Finding the share of Ni replaced by Fe that gives Ni4Si3Ge (R3) a set lattice parameter c

Target: a lattice parameter c of 7.833 Å for Ni4Si3Ge (R3), within 0.004 Å. Calculations with PBEsol in VASP search over share of Ni replaced by Fe. Runs can be made at 0, 6.25, 12.5 and 25 % and at no other settings.

Starting at 0 % gives 7.899 Å. The first run used the extreme setting and gave a value that is too high, so only settings on one side remain. The next is 12.5 %, which gives 7.834 Å. This is within tolerance of the target, 7.833 Å, and the search ends after two runs.